Question: at which biaxial strain in the (100) plane does the density of SnPbTeSe (P2_1/m) reach 7.83 g/cm³, within 0.02 g/cm³? Answered by calculations with LDA in CP2K. Settings that can be run are limited to -2.4, -1.2, 0, +1.2 and +2.4 %.

First run at +1.2 %: 7.59 g/cm³. The value is too low. Stretching a crystal usually lowers its density, so the search moves to −1.2 %, which gives 7.84 g/cm³. That meets the target 7.83 g/cm³ within tolerance. Search stopped after two runs. By interpolation between the runs, the exact value 7.83 g/cm³ corresponds to about −1.10 %.